A search over the biaxial strain in the (0001) plane for a desired volume per atom in LaAgO2 (P-6m2)

The question considered here is which biaxial strain in the (0001) plane brings the volume per atom of LaAgO2 (P-6m2) to 16.93 Å³, to within 0.06 Å³. It is answered by calculations in SIESTA with PBEsol. Runs were possible at -4.5, -3, -1.5 and 0 % only, and the discussion below is confined to these settings.

At 0 %, the initial calculation yields a value of 17.68 Å³.

At -3 %, the calculation gives 16.95 Å³. This setting was selected because the preceding value was too high and because stretching a crystal usually gives it more volume.

With this result, the target of 16.93 Å³ is met within the tolerance, and the search concludes after two runs.